Calculations with r2SCAN+D3(BJ) in VASP 6.6.1 were used to find the biaxial strain in the (0001) plane that brings the density of Ga7InSe7S (P3m1) to 4.795 g/cm³ within 0.010 g/cm³. Calculations are available only at 0, +1, +2 and +3 %.

At 0 %, the first calculation yields 4.993 g/cm³. The result is too high. The side of the next step is fixed by the fact that stretching a crystal usually lowers its density, and the run at +1 % gave 4.922 g/cm³. Drawing a straight line through the last two points places the target at about +2.8 %. The run at +3 %, the nearest available setting, gives 4.791 g/cm³. The result agrees with the target of 4.795 g/cm³ within the tolerance, so no further runs were made.